## Finding the pressure that gives SnSb (P6/mmm) the density I want

The question is at which pressure the density of SnSb (P6/mmm) reaches 7.40 g/cm³, within 0.03 g/cm³, and LDA calculations in CP2K 2026.2 are used to find it. Keep in mind that the available settings are limited to 0, 1.5, 3 and 6 GPa.

Starting at 3 GPa, the calculation yields 7.78 g/cm³. At this point the result is too high. We know that pressure raises the density, so the search moves to 0 GPa, and that run gives 7.42 g/cm³. That falls within the tolerance, so no further runs are needed.